**Target transverse speed of sound within crystals that contain palladium**

Which of 9 crystals that contain palladium has a transverse speed of sound of 2.242 km/s within 0.060 km/s? Transverse speed of sound is calculated one candidate at a time with MACE-MPA-0 in MACE 0.3.16.

Known mean nearest-neighbour distances of the candidates, taken from earlier calculations, are listed below.

```
candidate  structure  mean nearest-neighbour distance (Å)
NiPdSiGe      Pmc2_1                               2.3666
Co3Pd           C2/m                               2.4787
FePdPt2         Pmmm                               2.7610
CoPd3Si8        Pmmm                               2.3987
PdTe2           Pa-3                               2.7708
NiPdSi2           Pm                               2.3453
TaPdSi         P-62m                               2.4977
NiPd3           C2/c                               2.6609
Ag3Pd3Sn2      P-6m2                               2.8938
```

In earlier results for crystals that contain palladium, mean nearest-neighbour distances and transverse speeds of sound mostly move in opposite directions: a larger mean nearest-neighbour distance usually means a lower transverse speed of sound. This guides the choice. Starting with PdTe2: transverse speed of sound 1.685 km/s. Since the result falls short, the next pick has a smaller mean nearest-neighbour distance: NiPd3 at 2.6609 Å, yielding 2.283 km/s. Close enough to 2.242 km/s, so this is the crystal sought.